**The density of WMoO6 (Pmm2) as a function of strain along [100] under uniaxial stress**

We seek the strain along [100] under uniaxial stress that brings the density of WMoO6 (Pmm2) to 5.322 g/cm³. The tolerance is 0.005 g/cm³. Calculations use PBE in GPAW 26.7.0. Calculations are available only at -1.5, 0, +1.5 and +3 %.

A first run at 0 % yields 5.410 g/cm³. The value so far is too high. Since stretching a crystal usually lowers its density, the next run uses +3 %. It gives 5.325 g/cm³. At +3 %, the result is 5.325 g/cm³. This is within the tolerance. The search needed two runs.